I looked for a crystal among 8 crystals of three elements with a Young's modulus of 33.31 GPa within 4.00 GPa, calculating one candidate at a time with PET-OMat-S in UPET.

Previous calculations provide the mean nearest-neighbour distance for all candidates, as follows:

| candidate | mean nearest-neighbour distance (Å) |
|---|---|
| Si4GeSn (Pmma) | 2.433 |
| Ta3BeGa (Cmmm) | 2.461 |
| AlGaNi2 (Heusler) | 2.508 |
| Fe2CoPb (F-43m) | 2.640 |
| LiPd2Sn (Heusler) | 2.750 |
| TiAl2Pt (Heusler) | 2.702 |
| InAlSb2 (P-4m2) | 2.753 |
| AgAu2Sb (P-6m2) | 2.803 |

Among crystals of three elements, a larger mean nearest-neighbour distance has mostly gone with a lower Young's modulus in earlier results. That guided the choice here.

The search begins with TiAl2Pt, whose Young's modulus is 110.92 GPa. Above the target. AgAu2Sb has a larger mean nearest-neighbour distance, 2.803 Å, and gives 31.06 GPa. This is the crystal in question. The search is finished after two runs.